In this section, the biaxial strain in the (0001) plane was sought at which the volume per atom of AlInP2 (P3m1) reached 23.3 Å³ to within 0.1 Å³. The runs were made with MACE-MPA-0 in MACE. Only the settings -1.6, -0.8, 0, +0.8 and +1.6 % were open to calculation.

A first run was made at 0 %. It gave 23.6 Å³.

Because stretching a crystal usually gives it more volume, and the value up to this point was too high, -0.8 % was taken as the next setting. It yielded 23.3 Å³. With this value inside the tolerance, the search was complete after two runs.